The aim was to identify which of 14 films that contain indium had an ionisation energy of 6.15 eV within 0.03 eV. Candidates were calculated one after the other with HSE06@PBE in GPAW. The crystal structures had been relaxed with PBE before these calculations.

Prior calculations supplied the band gap for the candidates, which is tabulated as follows.

```
candidate             crystal structure                   film  band gap (eV)
In2O3(10-11)                       R-3c                  6.9 Å           2.86
Al2GaInN4(100)                      I-4                  6.9 Å           1.12
AlGa2In3N6(10-10)                  P31m                 15.2 Å           1.62
Al2InP3(100)                     Cmc2_1                  6.0 Å           2.04
In2Se3(100)                        Imm2                 10.4 Å           1.95
In2AsP(10-10)                         –  8 Å, P at the surface           1.48
GaIn2N3(100)                     Cmc2_1                 15.6 Å           1.20
AlInAsP(11-20)                      R3m                 10.3 Å           1.51
AlGaInP3(010)                        Cm                  4.0 Å           2.83
Al2GaIn2P5(010)                      Cm                  8.0 Å           2.14
AlIn5N6(10-10)                     P31m                 10.5 Å           1.34
AlGa2In3As3P3(10-10)               P31m                 12.3 Å           1.60
InAlN2(11-20)                      P3m1                  8.3 Å           1.98
AlGa2InP4(010)                       Cm                  9.9 Å           2.19
```

Among films that contain indium, a larger band gap had mostly gone with a higher ionisation energy in earlier results, and this was used to select the next candidate.

The calculation for AlGa2In3As3P3(10-10), the first candidate, yielded 5.31 eV.

As the result was too low, Al2GaIn2P5(010) followed, with a larger band gap of 2.14 eV. It gave 5.93 eV.

From a straight line through the two latest results, the target was expected near a band gap of 2.33 eV. We therefore calculated AlGa2InP4(010), with 2.19 eV, and obtained 5.88 eV.

Against the expected tendency, AlGa2InP4(010) gave a value further from the target. The band gap was therefore not the only factor, and the search went on. Since the value fell short of the target, the next candidate was chosen with a larger band gap. The calculation for AlGaInP3(010) (2.83 eV) yielded 6.16 eV.

The search among crystals ended here, as this candidate matched the target within the tolerance.